Tuning the transverse strain of Ti4AlCoN2 (P-6m2) by strain along [0001] under uniaxial stress

This section finds, by r2SCAN calculations in VASP, the strain along [0001] under uniaxial stress at which the transverse strain of Ti4AlCoN2 (P-6m2) comes within 0.07 % of 0.38 %. Calculations are available only at -3, -1.5, +1.5 and +3 %.

At -3 %, the calculation yields 0.76 %.

It is known that a crystal that is stretched in one direction usually shrinks across it. As the value so far is too high, the search continued with -1.5 %. The result was 0.36 %.

This satisfies the tolerance for the target value 0.38 %, and the search ends after two runs.